This search covers 12 crystals of three elements. The target is a minimum direct gap of 1.408 eV, within 0.200 eV, and each candidate gets its own r2SCAN run in the unnamed plane-wave code. The structures were relaxed beforehand with LDA.

Known values of the mean atomic mass for the candidates:

| candidate | mean atomic mass (u) |
|---|---|
| CaCo2O4 (Cmcm) | 31.71 |
| Si5GeN8 (I-4) | 23.22 |
| ZnBe5O6 (Cm) | 17.20 |
| Zr2SN2 (P6_3/mmc) | 48.50 |
| Zr3HfO8 (P-4m2) | 48.35 |
| AlInO3 (R3c) | 37.96 |
| Ga2AsP (R3m) | 61.34 |
| ZnCdTe2 (R3m) | 108.25 |
| NbSbO4 (Cmmm) | 46.44 |
| Zr3HfSe8 (P-4m2) | 90.33 |
| HfTiO4 (P-4m2) | 48.39 |
| CaZnO2 (P3m1) | 34.36 |

In crystals of three elements, a smaller minimum direct gap mostly goes with a higher mean atomic mass, according to earlier results. This guides the search.

1. For Si5GeN8, the first candidate, the minimum direct gap is 4.595 eV.
2. Since the result is too high, the next candidate has a higher mean atomic mass: Ga2AsP, at 61.34 u, giving 1.552 eV.

That is the crystal we were after. The search ends.